Problem: find the biaxial strain in the (0001) plane at which the maximum zone-centre phonon frequency without LO shift of Mg2ZnCdO4 (P3m1) reaches 598 cm⁻¹ within 2 cm⁻¹. The maximum zone-centre phonon frequency without LO shift is calculated with PBEsol in VASP. Only the settings -1.2, 0, +1.2 and +2.4 % can be computed.

The search begins at 0 %, where the value obtained is 610 cm⁻¹.

Too high. With one point the direction is undetermined, so the next run is at +1.2 %: 598 cm⁻¹. The result lies within the tolerance, so the search ends here.